The aim is to find which of 14 films with (100) faces has a minimum direct gap of 3.360 eV, within 0.080 eV, calculating one candidate at a time with PBEsol in the unnamed code. Each candidate's mean nearest-neighbour distance, taken from earlier calculations, appears in the following table.

\begin{tabular}{lrrr}
\hline
candidate & crystal structure & film & mean nearest-neighbour distance (Å) \\
\hline
CdSO4(100) & Pmn2\_1 & 13.0 Å & 1.61 \\
SrO2(100) & Cmcm & 7.7 Å & 1.80 \\
BaSrCa2Sb2O(100) & I4mm & 9.6 Å & 2.72 \\
Cd2SiSnP4(100) & I-4 & 5.8 Å & 2.35 \\
Ba2SnPbO6(100) & I4/m & 5.9 Å & 2.14 \\
GaAlN2(100) & P-4m2 & 7.9 Å & 1.87 \\
Ag2HgGeSe4(100) & I-42m & 11.8 Å & 2.44 \\
Mg2Cd2HgTeSe4(100) & C2 & 9.7 Å & 2.57 \\
Li3SbO4(100) & I4/mmm & 6.2 Å & 1.98 \\
In2CuAgS4(100) & I-4 & 5.6 Å & 2.29 \\
Al3Ga2Sb5(100) & C2 & 14.6 Å & 2.67 \\
GaInO3(100) & C2/m & 6.4 Å & 1.91 \\
KAgSb2S4(100) & C2 & 13.6 Å & 2.53 \\
BiVO4(100) & P4/nbm & 11.2 Å & 1.82 \\
\hline
\end{tabular}

Guiding the choice is a rule from earlier results for films with (100) faces: as mean nearest-neighbour distance rises, minimum direct gap mostly falls.

The search begins with Ag2HgGeSe4(100), which gives 0.908 eV. The value lies below the target. A candidate with a smaller mean nearest-neighbour distance is needed. CdSO4(100), at 1.61 Å, gives 3.363 eV. With 3.363 eV, CdSO4(100) meets the target after two runs.